Target mean nearest-neighbour distance for FeNiPd (Imm2): scan of strain along [010] under uniaxial stress

The mean nearest-neighbour distance of FeNiPd (Imm2) is to reach 2.520 Å within 0.001 Å. The strain along [010] under uniaxial stress needed is found by calculations with PBEsol in VASP 6.6.1. Runs are possible only at -3, -2, -1 and 0 %.

The first run, at 0 %, gives 2.527 Å. The result is too high, and stretching a crystal usually moves its atoms apart. The search therefore continues with -2 %, giving 2.512 Å. A straight line through the last two runs reaches the target at about -0.9 %. The nearest available setting, -1 %, gives 2.520 Å. That matches 2.520 Å within tolerance, and the search stops here, after three runs.